The target is an effective electron mass of 0.354 mₑ, within 0.020 mₑ. The candidates are 9 crystals that contain indium. Each is calculated in turn with r2SCAN+SOC in the unnamed plane-wave code.

Earlier calculations give the band gap of each candidate. The table lists these values.

| candidate | structure | band gap (eV) |
|---|---|---|
| Ga5In3N8 | P3m1 | 0.741 |
| YInF6 | P4/mmm | 5.361 |
| Al2InSb2As | Cm | 0.869 |
| ScIn2BN4 | P3m1 | 0.949 |
| InBN2 | R3m | 1.164 |
| K2InBO4 | F-43m | 2.686 |
| ZrIn2F6 | C2/m | 2.919 |
| InCu2BSe4 | I-4 | 0.907 |
| Sc3In2N5 | Immm | 1.406 |

The choice rests on earlier results for crystals that contain indium. There, a larger band gap mostly comes with a larger effective electron mass.

Al2InSb2As is calculated first. Its effective electron mass is 0.092 mₑ.

Too low. The next candidate needs a larger band gap. We take Sc3In2N5, at 1.406 eV. The result is 0.344 mₑ.

The result meets 0.354 mₑ. So this crystal is the answer.